At which share of Sr replaced by Ba does the lattice parameter b of SrZrO3 (Pnma) reach 8.472 Å, within 0.010 Å? Calculations with PBE in VASP are used to find out. For this, the options are 0, 25, 50, 75 and 100 %, with nothing outside that list.

Run one is at 75 % and comes out at 8.409 Å. The result falls short of the target. To see which way to go, a second run at 25 % follows, giving 8.318 Å.

Wrong direction. The next run goes to the other side, to 100 %, and gives 8.471 Å. This result is within tolerance, and the search is done.